## Selecting among crystals of space group Pmn2_1 by volume per atom

Which of 14 crystals of space group Pmn2_1 has a volume per atom of 22.1 Å³, within 0.6 Å³? To answer this, the volume per atom is calculated for one candidate at a time with PBE in VASP 6.6.1. The mean atomic mass of each candidate is already known and is listed below.

| candidate | mean atomic mass (u) |
|---|---|
| Ti2CoAuP2 | 68.9 |
| Al2SbAs | 62.7 |
| Cr2AsP | 52.5 |
| PrTmMn7P4 | 62.9 |
| AlGaInSbAs2 | 80.5 |
| ScNbSn2 | 93.8 |
| Si2Ge3Pb | 80.2 |
| ZrGeO4 | 38.0 |
| IrRuSi2 | 87.4 |
| MnFeNi2P2 | 48.4 |
| Ti2Ni2PtGe | 80.1 |
| SrMgB8 | 19.8 |
| Pd2SiGe | 78.4 |
| LaNbSi2 | 72.0 |

Previous work on crystals of space group Pmn2_1 shows that a higher mean atomic mass usually goes with a larger volume per atom. Within crystals of space group Pmn2_1, this serves as a guide when choosing which candidate to calculate.

1. Beginning with MnFeNi2P2, the result is 11.1 Å³.
2. This is too low, so the next candidate has a higher mean atomic mass: IrRuSi2, with 87.4 u. It gives 13.8 Å³.
3. The result is below the target, which points to a crystal with a higher mean atomic mass. ScNbSn2, whose mean atomic mass is 93.8 u, gives 22.1 Å³.

This crystal matches the target within the tolerance and is the one sought.